Question: for which pressure is the elastic constant C12 of MgTiO3 (R-3) equal to 172.8 GPa, within 2.0 GPa? I settle it with calculations at the PBEsol level in VASP. Only the following settings can be computed: 0, 2.5, 5 and 7.5 GPa.

At 0 GPa I obtain 144.8 GPa.

I began with the setting at the end of the range. The value there is too low, so the remaining candidates all lie on one side, and I continue with 5 GPa, which gives 166.0 GPa.

A linear estimate from the last two runs puts the target at about 6.6 GPa. I use the nearest setting, 7.5 GPa, and obtain 177.0 GPa.

Since 5 GPa and 7.5 GPa are adjacent settings whose results straddle the target of 172.8 GPa, and both fall outside the tolerance, no setting succeeds. I report 7.5 GPa as the closest, with 177.0 GPa, and an interpolated estimate of about 6.5 GPa.